**Tuning the volume per atom of SnPb3Te4 (P4/mmm) by biaxial strain in the (001) plane**

The question here is the biaxial strain in the (001) plane at which the volume per atom of SnPb3Te4 (P4/mmm) comes to 32.13 Å³, within 0.20 Å³. It is answered by calculations with PET-OMAD-S in UPET 0.3.1. Calculations can be done at -2.4, -1.2, 0, +1.2 and +2.4 % and at no other setting.

The search begins at +2.4 %, with a result of 34.44 Å³. It is known that stretching a crystal usually gives it more volume. With the current value too high, the search continues at 0 %, which yields 32.87 Å³.

By a linear estimate from the last two runs, the target lies at about -1.1 %. The next run is at -1.2 %, the nearest available setting, and gives 32.12 Å³. This is within the tolerance, and the search ends.